I have 13 crystals of four elements to choose from and want one with a transverse speed of sound of 3.19 km/s, within 0.09 km/s. The transverse speed of sound is calculated with PBEsol in VASP, candidate by candidate.

Earlier calculations give the volume per atom of each candidate, listed in the table below.

| candidate | volume per atom (Å³) |
|---|---|
| ZrTiCo2Sb2 (P-4m2) | 17.354 |
| Ga3CuP2Te2 (P-4m2) | 23.255 |
| SiGeSn2O8 (Cmm2) | 10.335 |
| BeAg2GeS4 (I-42m) | 19.185 |
| ScGa2InO6 (P-3m1) | 11.284 |
| TaWMo2Si8 (Cmm2) | 13.584 |
| Al2Cu3RhO6 (C2/m) | 10.397 |
| AlGaIn2Se4 (Pm) | 23.793 |
| GaIn2SbAs2 (Cm) | 28.250 |
| Ga4SbAs2P (I-42m) | 23.301 |
| Ga3SbAsP (Cm) | 23.527 |
| Al2Ag2SeS3 (C2) | 21.453 |
| ZrSiN2O (Cc) | 15.341 |

Earlier results for crystals of four elements show that those with a larger volume per atom mostly have a lower transverse speed of sound. I use this to guide my choice.

1. For TaWMo2Si8, the first crystal I calculate, the result is 4.57 km/s.
2. Too high, so the next candidate should have a larger volume per atom. I pick Ga3SbAsP, with 23.527 Å³, which gives 2.83 km/s.
3. A straight line through the last two results puts the target at a volume per atom of about 21.470 Å³. Of the crystals left, Al2Ag2SeS3 comes nearest, with 21.453 Å³, and it gives 2.14 km/s.
4. For Al2Ag2SeS3 the result went against the rule of thumb and away from the target. This tells me that more than the volume per atom matters, and I go on with the search. Since the value is too low, I choose a crystal with a smaller volume per atom, namely ZrSiN2O at 15.341 Å³. Its result is 3.67 km/s.
5. If I draw a straight line through the last two results, the target falls at a volume per atom of about 17.258 Å³. The closest remaining candidate is ZrTiCo2Sb2, at 17.354 Å³, and it yields 3.21 km/s.

So this is the crystal the search was after, and I stop here.